This entry follows a search through 9 crystals that contain silicon for a minimum direct gap of 6.001 eV, within 0.200 eV. Each candidate is calculated in turn with SCAN, using VASP. Before these calculations, all structures had been relaxed with PBE. The mean atomic mass is already known for every candidate and is listed below.

```
candidate,mean atomic mass (u)
SiGe2C3 (Cm),35
ZnSiN2 (P3m1),30
SiO2 (P3_121),20
Si2GeSnO8 (C2),31
Si2GeS6 (C222),36
Si5Ge (Imm2),36
Si2Sn (I-4m2),58
ZrSiC2 (P6_3mc),36
Si2GeN4 (Pm),26
```

For crystals that contain silicon, earlier results point to a rule: a higher mean atomic mass usually means a smaller minimum direct gap. That guides the choice of candidates. First up is Si5Ge. Its minimum direct gap comes out at 1.315 eV. Since that is too low, we pick Si2GeN4, whose mean atomic mass is lower at 26 u. Its result is 4.130 eV. That is too low, so next comes a crystal with a lower mean atomic mass: SiO2 (P3_121), at 20 u. It gives 6.523 eV. No match this time. For the target (6.001 eV), the results and the selection rule point to a mean atomic mass somewhere between 20 u and 26 u, and none of the candidates left to try lies there. Closest so far: SiO2 (P3_121), with 6.523 eV.